The question addressed here is which of 15 crystals that contain germanium reaches a formation energy of -0.6052 eV/atom, with a tolerance of 0.0900 eV/atom. It is answered by calculating the formation energy with PBEsol in GPAW, candidate by candidate.

The volume per atom of each candidate is known from earlier calculations and is listed below.

```
candidate,structure,volume per atom (Å³)
HfNbSiGe,P2_1/m,16.51
Si3Ge,P2/m,20.74
Ba2GePbO6,P4/mmm,13.95
ZrCo6Si2Ge4,P-6m2,12.46
Al2Ge,I4/mcm,18.24
ZrSiGe2,R3m,24.37
TaVSiGe,Pmm2,14.92
Hf4Ni7Ge6,Im-3m,14.07
Ti6Si2Ge,P-62m,15.53
HfSiGePbO8,P2,10.64
SiGeN2O,Cm,12.93
SiGeN2O,P2_1,13.00
CaRh2Ge2,I4/mmm,17.65
HfTiGe2O8,I-4,9.90
Ga2CdGeAs4,I-42m,23.99
```

Previous results for crystals that contain germanium suggest that the formation energy is mostly higher when the volume per atom is larger, and the candidates are chosen accordingly. For the first candidate, HfTiGe2O8, the calculation yields -2.4784 eV/atom. With the value too low, Si3Ge is chosen next for its larger volume per atom of 20.74 Å³. The calculation returns 0.0240 eV/atom. The straight line defined by the last two results meets the target at a volume per atom of approximately 18.01 Å³. The next calculation is therefore for Al2Ge, whose volume per atom of 18.24 Å³ is the closest available, and it gives 0.0889 eV/atom. For Al2Ge the value moved in the wrong direction. This indicates that the volume per atom does not fully determine the result, and the search goes on. With the value too high, Hf4Ni7Ge6 is chosen next for its smaller volume per atom of 14.07 Å³. The calculation returns -0.6478 eV/atom. The deviation from the target is within the tolerance, which identifies this crystal as the one sought.